The question addressed here was at which strain along [0001] under uniaxial stress the electronic permittivity of SiC (R3m) would equal 7.252 to within 0.005. It was answered with PBEsol calculations in the unnamed plane-wave code. The grid of settings comprised -2, -1, 0, +1 and +2 % only.

A first calculation was made at 0 % and gave 7.191. A second run was needed to determine the direction, because the value was too low. At +1 % it gave 7.218. A linear estimate from the last two runs placed the target near +2.3 %, so the next run was made at +2 %, the closest available setting. It gave 7.251. The value was within the tolerance, and the search was complete after three runs.